To find the strain along [010] under uniaxial stress that gives Li5PS4Cl2 (Amm2) an effective hole mass of 1.325 mₑ (within 0.010 mₑ), we ran a series of rev-vdW-DF2 calculations in CP2K 2026.2. Only the settings -1.5, -0.75, 0, +0.75 and +1.5 % can be used here, so any value in between has to be judged from these runs.

The first run, at 0 %, gives 1.395 mₑ.

The value is above the target. With only one point we cannot tell the direction, so we try +1.5 %, which gives 1.500 mₑ.

Drawing a straight line through the last two results, the target falls at about −1.00 %. The nearest setting we can use is −0.75 %. It gives 1.330 mₑ.

This falls inside the tolerance, so no further runs are needed. In total the search took three runs.

The runs described above are listed here in the order in which they were carried out.

| strain (%) | hole mass (mₑ) |
|---|---|
| 0 | 1.395 |
| 1.5 | 1.500 |
| −0.75 | 1.330 |